This page tracks a search: what strain along [100] under uniaxial stress brings the Poisson's ratio of Al2SbP (P-4m2) to 0.2816, to within 0.0008? The calculations use PBEsol in Quantum ESPRESSO 7.5. We pick the answer from -2, -1, 0, +1 and +2 %, because those are the only settings we can run.

The first run, at +1 %, gives 0.2696. The result falls short, and a single run does not tell us which way to move. A run at 0 % gives 0.2734. Fitting a straight line to the last two runs puts the target near -2.2 %. We take -2 %, the closest setting, which yields 0.2815. That is close enough to the target of 0.2816, and the search ends.